# Tuning the lattice parameter c of Al2CoNi (P4/mmm) by pressure

We looked for the pressure at which the lattice parameter c of Al2CoNi (P4/mmm) comes to 5.7155 Å, allowing a tolerance of 0.0070 Å. Each run used r2SCAN in the unnamed code. Bear in mind that we can only look at 0, 4, 8, 12 and 16 GPa, since those are the settings for which runs can be done here.

A first calculation at 0 GPa yields 5.7623 Å. The value so far is too high. Since pressure usually shortens the lattice parameters, the next setting to try is 4 GPa, which gives 5.7190 Å. That is close enough to the target of 5.7155 Å, and the search ends.